Calculations with rev-vdW-DF2 in VASP 6.6.1 are used to find the pressure at which the lattice parameter a of Mn2PBr (R3m) equals 3.4147 Å to within 0.0060 Å. Only 0, 1.5, 3 and 6 GPa are available as settings for the runs.

The initial calculation is made at 0 GPa and returns 3.4722 Å.

The result so far is too high, and pressure usually shortens the lattice parameters. On that basis the search continues with 3 GPa, which returns 3.4110 Å.

The search ends here, since the result is close enough to the target. Total: two runs.

Exactly 3.4147 Å would correspond to about 2.82 GPa, by interpolation between runs.